For AlAsO4 (P3_121), the biaxial strain in the (0001) plane is sought at which the band gap equals 3.838 eV to within 0.005 eV. The runs were made in VASP with PBE. The choice of setting is confined to 0, +1, +2 and +3 %, as runs cannot be performed anywhere else.

A first run was made at 0 %, giving 3.871 eV.

As the value from the first run, made at the edge of the available settings, was too high, only settings on one side are left to be considered. The run with +1 % gives 3.840 eV. The value is accepted, since it falls within the tolerance of the target. The search ends after two runs.